At what strain along [111] under uniaxial stress does ZnO (zinc blende) get a transverse strain of -0.439 %, within 0.090 %? Calculations with PBEsol in GPAW answer that. Keep in mind that calculations could only be done for -3, -1.5, +1.5 and +3 %.

A first run at -1.5 % yields 0.462 %. So far the result is too high, and a crystal that is stretched in one direction usually shrinks across it. That points to +3 %, and running it gave -0.916 %. A straight line through the last two runs reaches the target at about +1.4 %. The nearest available setting is +1.5 %, which gives -0.461 %. That is within tolerance of the target, so the search stops here.